Controlling the mean nearest-neighbour distance of Zn3CdSe3S (R3m) through the strain along [1-100] under uniaxial stress

A search was made for the strain along [1-100] under uniaxial stress at which the mean nearest-neighbour distance of Zn3CdSe3S (R3m) equals 2.4469 Å to within 0.0004 Å, using SevenNet-l3i5 as implemented in SevenNet 0.13.0. Only the settings -2, -1, 0, +1 and +2 % can be examined, as the runs are restricted to these values.

At 0 %, the initial run yields 2.4519 Å. Because stretching a crystal usually moves its atoms apart, a result that is too high points to the side of the range where -2 % lies, and the run at that setting gave 2.4472 Å. This is close enough to the target of 2.4469 Å, and the search ended after two runs.